### What biaxial strain in the (11-20) plane gives SiC (wurtzite) the mean nearest-neighbour distance we are after

You wanted to know what biaxial strain in the (11-20) plane brings the mean nearest-neighbour distance of SiC (wurtzite) to 1.8887 Å, give or take 0.0008 Å. I ran PBEsol calculations in the unnamed code to find out. The set-up only allows runs at 0, +0.8, +1.6 and +2.4 %, so I can't check any intermediate values.

Starting at 0 %, I obtained 1.8833 Å.

So far the value had come out too low. As stretching a crystal usually moves its atoms apart, the sensible next step was +1.6 %, and that run gave 1.8936 Å.

Fitting a straight line to the last two runs points to about +0.84 %. The run at +0.8 %, as close to that as the settings allow, gave 1.8884 Å.

That falls within the tolerance, so no further runs were needed.

The table below gathers all of those runs, in the order they were made.

```
strain (%)  mean nearest-neighbour distance (Å)
0                                        1.8833
1.6                                      1.8936
0.8                                      1.8884
```